The lattice parameter c of LaScO3 (P3m1) as a function of pressure

Target: a lattice parameter c of 5.8303 Å for LaScO3 (P3m1), within 0.0060 Å. Setting: pressure. Method: r2SCAN in GPAW. Calculations are available only at 0, 1.5, 3 and 4.5 GPa.

The search begins at 0 GPa, with a result of 5.8719 Å. So far the value is too high. The next setting is 3 GPa, chosen because pressure usually shortens the lattice parameters. It gives 5.7880 Å.

The last two runs suggest, by a straight line, about 1.5 GPa. The closest setting we can use is 1.5 GPa. It yields 5.8277 Å. The target is reached within the tolerance. In total, three runs were made.

The table below lists all runs in the order in which they were made.

| pressure (GPa) | c (Å) |
|---|---|
| 0 | 5.8719 |
| 3 | 5.7880 |
| 1.5 | 5.8277 |